## A target effective electron mass among crystals that contain zinc

The aim is to find, among 10 crystals that contain zinc, one with an effective electron mass of 0.157 mₑ, within a tolerance of 0.010 mₑ. The calculations use GLLB-SC in GPAW 26.7.0 and are done one candidate at a time. Before these calculations, all structures had been relaxed with PBEsol.

The table below lists the band gap of each candidate, taken from earlier calculations.

```
candidate,band gap (eV)
ZnCdSiTe4 (Aem2),2.379
Mg5ZnO6 (C2/m),6.353
Zn2SO (Cm),2.700
Zn3CdSe3S (R3m),2.234
ZnSe (wurtzite),2.413
Zn2Cd4Te5Se (Pmm2),1.407
Zn3Cd3SeS5 (Cm),2.575
Mg2Zn3CdS6 (P31m),3.888
ZnCdHgTe3 (Imm2),0.779
Zn5CdTe2S4 (Cm),1.559
```

Earlier results for crystals that contain zinc show that those with a larger band gap mostly have a larger effective electron mass. This guides the choice of the next candidate.

The search begins with ZnCdHgTe3, and the result is 0.052 mₑ. Since the value falls short of the target, Zn5CdTe2S4 was taken next because of its larger band gap of 1.559 eV. The result is 0.155 mₑ. That matches the target of 0.157 mₑ, so this crystal is the one sought.